### Searching crystals of space group R-3 for a target net spin moment per atom

We look for a net spin moment per atom of 0.40 μB, within 0.03 μB, among 10 crystals of space group R-3. Each candidate is calculated in turn with LDA in VASP.

Earlier calculations give the following values of volume per atom for the candidates.

```
candidate  volume per atom (Å³)
FeCoC2O6                  8.759
Cr2Se3                   17.420
CuSnO3                   10.921
VOF                      10.221
VAuC2O6                  10.221
MnAuC2O6                 10.204
MnCoC2O6                  8.996
AuRuC2O6                 10.329
Cr2S3                    14.737
CoNiC2O6                  8.462
```

To choose among the candidates, we use what earlier results show for crystals of space group R-3: a larger volume per atom mostly comes with a smaller net spin moment per atom. Candidate 1 is CuSnO3. The calculation gives 0.20 μB. That is below the target, so the next candidate has a smaller volume per atom: MnCoC2O6, at 8.996 Å³. It gives 0.75 μB. Since the value lies above the target, we take AuRuC2O6, whose volume per atom is larger at 10.329 Å³. Its result is 0.10 μB. A linear estimate through the last two points gives a volume per atom of about 9.714 Å³. The remaining crystal closest to that is MnAuC2O6, at 10.204 Å³. It comes out at 0.40 μB. Since this lies within the tolerance, the search ends with this crystal.